Finding the pressure at which HfSnSe4 (P-3m1) reaches a target lattice parameter a

The lattice parameter a of HfSnSe4 (P-3m1) depends on the pressure. Using PBE+D3(BJ) in VASP, we search for the setting that brings it to 3.747 Å, within 0.005 Å. The setup permits calculations at 0, 1.5, 3 and 6 GPa, and no other values can be chosen.

A first calculation is made at 0 GPa. The result is 3.773 Å. The value obtained so far is too high. Since pressure usually shortens the lattice parameters, the next run uses 3 GPa, which gives 3.720 Å. The last two runs suggest, by a linear estimate, a setting of about 1.5 GPa. The closest one available is 1.5 GPa, and it yields 3.745 Å. This agrees with the target of 3.747 Å within the tolerance, which concludes the search after three runs.